Calculations with SevenNet-0 in SevenNet were run on one candidate at a time to find which of 12 crystals that contain calcium had a density of 3.426 g/cm³, within 0.200 g/cm³. For each candidate, the mean atomic mass was known beforehand:

| candidate | structure | mean atomic mass (u) |
|---|---|---|
| Ca2In2O5 | Ima2 | 43.3 |
| CaCN2 | R-3m | 20.0 |
| Ca2ZrHfO6 | I4/m | 44.6 |
| Ca2ZnO3 | P-6m2 | 32.3 |
| Ca2SeS | P-6m2 | 47.8 |
| CaRuO3 | Pnma | 37.8 |
| Ca3PbF8 | Pm-3m | 40.0 |
| CaMg2Bi2 | P-3m1 | 101.3 |
| CaZrTiPbO6 | F-43m | 48.2 |
| SrCaPb2O6 | P4/mmm | 63.8 |
| CaCd2PbO4 | P4/mmm | 67.0 |
| CaCd2As2 | P-3m1 | 82.9 |

Candidates were picked using a trend seen in earlier results for crystals that contain calcium, where those with a higher mean atomic mass mostly showed a higher density.

The search began with Ca2In2O5, whose density came out as 4.912 g/cm³. Since the last result exceeded the target, CaCN2 was tried next, as its mean atomic mass of 20.0 u was lower. It gave 2.238 g/cm³. A straight line through the last two results put the target at a mean atomic mass of about 30.4 u. Of the remaining candidates, Ca2ZnO3 came nearest, with 32.3 u, and it gave 3.537 g/cm³. With a result within the tolerance around the target of 3.426 g/cm³, this crystal was taken as the match after three runs.